The task here is to find, among 10 crystals that contain indium, a crystal whose elastic constant C11 is 119.6 GPa within 6.0 GPa. Each candidate is calculated in turn with MACE-MPA-0 in MACE. For each candidate, the mean nearest-neighbour distance is already known from earlier calculations, and we list it below.

```
candidate          mean nearest-neighbour distance (Å)
In3Ag2 (P-3m1)                                    2.89
GaInO3 (R32)                                      2.05
Al5InAsN5 (P3m1)                                  1.94
Cr4InCuS8 (F-43m)                                 2.40
Ta2InCuO6 (R32)                                   2.11
Al2In3As2P3 (R3m)                                 2.50
In4SiPb (R3m)                                     2.95
In3Ni (P4/mmm)                                    2.86
InN (wurtzite)                                    2.19
MgIn2SiO6 (P-6m2)                                 1.93
```

Among crystals that contain indium, a larger mean nearest-neighbour distance mostly goes with a lower elastic constant C11, as earlier results show. This tells us which candidates to try first. Our first calculation is for InN, and the result is 189.4 GPa. Too high. Following the rule of thumb, we move to a larger mean nearest-neighbour distance and calculate Al2In3As2P3 (2.50 Å), which gives 118.2 GPa. With this value inside the tolerance, the search is complete after two runs, and this crystal is the one sought.